The mean nearest-neighbour distance of Co3NiSi8 (C2/m) is to be brought to 2.318 Å, within 0.001 Å, by choice of the strain along [001] under uniaxial stress. Runs at several settings are calculated with PBE in SIESTA. Runs can be performed at the following settings only: -3.6, -2.4, -1.2 and 0 %.

A first run at 0 % gives 2.322 Å. Because stretching a crystal usually moves its atoms apart, a value that is too high indicates on which side the next setting should lie. The setting −2.4 % was taken and yielded 2.310 Å. A straight line through the last two runs reaches the target at about −0.8 %. The nearest available setting, −1.2 %, gives 2.316 Å. Since no setting lies between −1.2 % and 0 %, and neither of their results is within the tolerance of the target, the search stops here. The target of 2.318 Å is bracketed by the two results. The closest result is 2.316 Å, at −1.2 %, and a straight-line estimate gives about −0.8 % for 2.318 Å.